We determine the biaxial strain in the (10-10) plane at which the minimum direct gap of Li2ICl (R-3m) reaches 5.134 eV to within 0.010 eV, using G0W0@PBE calculations performed with VASP 6.6.1. The geometries used here were obtained from an earlier relaxation with LDA. The available runs are restricted to settings of -3.6, -2.4, -1.2 and 0 %.

At 0 %, the first result is 5.261 eV.

A result that is too high at the outermost setting leaves only one direction open. The subsequent run therefore used -2.4 %, for which the value was 5.138 eV. This meets the target: at -2.4 %, the value is 5.138 eV, after two runs in total.